**Matching a wanted band gap within a set of crystals of space group P3m1**

Which of 8 crystals of space group P3m1 has a band gap of 0.292 eV, within 0.030 eV? We calculate the band gap for one candidate at a time, with PBEsol in SIESTA 5.4.2. The atomic positions and cells had been relaxed with LDA before these runs.

The known values of the mean atomic mass are these:

```
candidate   mean atomic mass (u)
FeCo5Pd2                      70
ZrSi7C8                       24
TiSi7C8                       21
GaInN2                        53
Ga3AlN4                       37
LiFeSeS                       43
Co2Cu11Ag3                    71
HfSi7C8                       29
```

Earlier results for crystals of space group P3m1 show a pattern. Those with a higher mean atomic mass mostly have a smaller band gap. We use this to choose the next candidate.

Our first choice is Ga3AlN4. The calculated band gap is 2.572 eV.

This is too high. So we pick a crystal with a higher mean atomic mass: Co2Cu11Ag3, with 71 u. It gives 0.000 eV.

Linear estimate puts the mean atomic mass at about 67 u, so FeCo5Pd2 (70 u) is next. It gives 0.000 eV.

This is too low. So we pick a crystal with a lower mean atomic mass: GaInN2, with 53 u. It gives 0.411 eV.

After four runs, the search stops. The results and the search rule point to a mean atomic mass between 53 u and 70 u. None of the remaining candidates lies there. The nearest value came from GaInN2: 0.411 eV.